The question for SnSiO4 (Cmmm) is at which biaxial strain in the (001) plane its strain normal to the plane reaches −0.68 %, within 0.10 %. We answer it with PBEsol calculations in VASP 6.6.1. Only the settings -2, -1, +1 and +2 % are available for runs.

A first run at −1 % yields 0.71 %. Our current value was too high. Physics helps here: a crystal that is stretched in a plane usually gets thinner across it. That fixes the side of the next setting, +2 %, and the run there gave −1.23 %. From a linear estimate through the last two points, the target lies near +1.1 %. We ran the closest available setting, +1 %, and obtained −0.64 %. This result is inside the tolerance, so the search is complete.